## Search among crystals that contain magnesium for a specified minimum direct gap

Target: a minimum direct gap of 3.534 eV, within 0.100 eV, among 13 crystals that contain magnesium. Each candidate is calculated in turn with LDA in GPAW.

Below are the candidates with their mean nearest-neighbour distance, obtained in earlier calculations.

\begin{tabular}{lrr}
\hline
candidate & structure & mean nearest-neighbour distance (Å) \\
\hline
MgSiN2 & I-42d & 1.83 \\
MgZn2SeS2 & P3m1 & 2.32 \\
MgPbSe2 & P3m1 & 2.63 \\
MgBeSi2As4 & I-4 & 2.32 \\
BaMg2As2 & P-3m1 & 2.79 \\
Mg3ZnO4 & Pm-3m & 2.09 \\
MgCdSi2P4 & I-4 & 2.31 \\
Mg4TeSeS2 & P3m1 & 2.49 \\
MgO & rock salt & 2.08 \\
MgHf2ZnO6 & R3 & 2.01 \\
MgO & P6\_3/mmc & 1.99 \\
MgCd2Te3 & P3m1 & 2.76 \\
Mg8Te2Se3S3 & P3m1 & 2.50 \\
\hline
\end{tabular}

Guided by earlier results for crystals that contain magnesium, where a larger mean nearest-neighbour distance mostly came with a smaller minimum direct gap, the search picks candidates accordingly.

MgZn2SeS2 was calculated first and gives 1.780 eV.

With the result too low, the search moves to MgO (P6_3/mmc), whose mean nearest-neighbour distance is 1.99 Å, a smaller value. It yields 3.494 eV.

Since this crystal fits, the search stops after two runs.